This section identifies which of 10 crystals of four elements has an effective electron mass of 0.626 mₑ, within 0.030 mₑ. The effective electron mass is calculated for one candidate at a time with PBEsol in VASP. From earlier calculations, the candidates have the following values of band gap.

```
candidate,band gap (eV)
La2I2NCl (P-4m2),1.1
Mg3ZnC4N8 (C2),3.8
Cs2Al2Sb2O7 (P-3m1),3.5
SrCdNF (R3m),0.6
Lu2TaNbO8 (P2),3.5
Na2Mg2SbAs (Pmma),1.0
Cd6Te4SeS (Cm),0.5
MgZnCd2Se4 (I-4),1.1
Ba2CaWO6 (I4/m),2.9
Zn2GaAgS4 (Pmn2_1),1.6
```

Among crystals of four elements, a larger band gap has in earlier results mostly gone together with a larger effective electron mass, and the selection follows this relation.

The initial calculation, for Cd6Te4SeS, yields 0.060 mₑ. This is too low, so a crystal with a larger band gap is taken next: Na2Mg2SbAs, whose band gap is 1.0 eV. It gives 0.141 mₑ. Since the result is too low, La2I2NCl is chosen next for its larger band gap (1.1 eV). Its calculation yields 0.637 mₑ. This crystal is therefore the one sought, and the search ends.